For ZrHfS4 (single layer), the question is which biaxial strain in its plane gives an ionisation energy of 6.482 eV, within 0.010 eV. Calculations with LDA, run in SIESTA 5.4.2, are used to answer it. The crystal structures were relaxed beforehand with PBEsol, a different method from the one used for the values here. For this question, results exist at -1, 0, +1 and +2 % only.

The first run, at 0 %, gives 6.404 eV. The value is below the target. One run alone does not show the direction, so we try +1 % next and obtain 6.476 eV. The run at +1 % gives 6.476 eV, which meets the target. In total the search needed two runs.